Goal: a shear modulus of 177.8 GPa, within 6.0 GPa, among 11 crystals that contain niobium. Candidates are run singly with PBEsol in VASP 6.6.1.

The table lists the volume per atom of every candidate, taken from earlier calculations.

| candidate | volume per atom (Å³) |
|---|---|
| NaNbSe2 (P6_3/mmc) | 20.0 |
| NbWMo2 (P4/mmm) | 15.9 |
| NbMnO4 (Cmmm) | 11.1 |
| TiNbSi4 (Amm2) | 14.3 |
| NbVC2 (P4/mmm) | 10.0 |
| NbMoN2 (P4/mmm) | 10.2 |
| NbCo2Ir (P4/mmm) | 12.7 |
| Nb4Si2CN (P-3m1) | 13.5 |
| Ti2NbB6 (R-3m) | 8.6 |
| TiNbN2 (P4/mmm) | 9.9 |
| NbCo6W (P-6m2) | 11.3 |

For crystals that contain niobium, earlier results link a larger volume per atom to a lower shear modulus in most cases. This trend guides which candidate comes next.

First run: Ti2NbB6, giving 254.0 GPa.

To bring the value down, Nb4Si2CN (volume per atom 13.5 Å³, so larger) is tried: 104.5 GPa.

The last two results, joined by a straight line, point to a volume per atom of about 11.1 Å³. Next is NbMnO4 (11.1 Å³): 76.3 GPa.

NbMnO4 does not follow the rule of thumb. Its result moved away from the target, so volume per atom alone does not decide. TiNbN2 follows, chosen for its smaller volume per atom of 9.9 Å³. Result: 174.0 GPa.

That meets the target within the tolerance. This crystal is the one sought, and the search ends here.